Using PET-OMAD-S in UPET, the strain normal to the plane of Sb (R-3m) is calculated at several values of the biaxial strain in the (10-10) plane until it comes to 0.60 %, within 0.10 %. The calculations are limited to -2, -1, +1 and +2 %, and no other settings are possible.

We start at -2 % and obtain 1.33 %.

So far the result is too high. From physics we know that a crystal that is stretched in a plane usually gets thinner across it. Following that, the next run is at -1 %, which gives 0.64 %.

That is close enough to the target 0.60 %, and the search ends after two runs.